The aim is to find the pressure at which the lattice parameter a of Si (R-3) equals 9.304 Å to within 0.010 Å. Calculations were performed with PBE in GPAW 26.7.0. Calculations are available only at 0, 2.5, 5 and 7.5 GPa.

The search starts at 2.5 GPa, with a result of 9.372 Å. The result is too high. The side of the next step is fixed by the fact that pressure usually shortens the lattice parameters, and the run at 7.5 GPa gave 9.231 Å. Drawing a straight line through the last two points places the target at about 4.9 GPa. The run at 5 GPa, the nearest available setting, gives 9.299 Å. This meets the target within the tolerance, so the search terminates.